Here the candidates are 12 crystals of space group R-3m, and the target is a density of 6.319 g/cm³ within 0.300 g/cm³. We compute it with PET-OMAD-S in UPET for one crystal at a time.

As a guide we use the mean atomic mass, known for all candidates and listed below.

```
candidate,mean atomic mass (u)
YCuO2,46.11
MgZrN2,35.89
NaRhO2,39.47
K5Br2Cl3,46.16
MgO2,18.77
Rh,102.91
Ag2Ge2O3,58.43
Sc6AlN7,28.20
NiAg,83.28
SnPbSe2,120.96
Ta2Nb3P5,79.55
Ge2TeSe,87.96
```

Among crystals of space group R-3m, a higher mean atomic mass has so far mostly gone with a higher density. This guides the choice of the next candidate.

Starting with Sc6AlN7, we find a density of 4.367 g/cm³. As the value falls short of the target, the next candidate is chosen with a higher mean atomic mass. This is K5Br2Cl3 (46.16 u), which yields 2.378 g/cm³. The value for K5Br2Cl3 departs from the target, contrary to the guide. The mean atomic mass is evidently not the only thing that matters, so we keep searching. With the value too low, the next choice is Ge2TeSe, which has a higher mean atomic mass of 87.96 u and gives 6.196 g/cm³. This is the crystal that meets the target of 6.319 g/cm³, so the search is complete.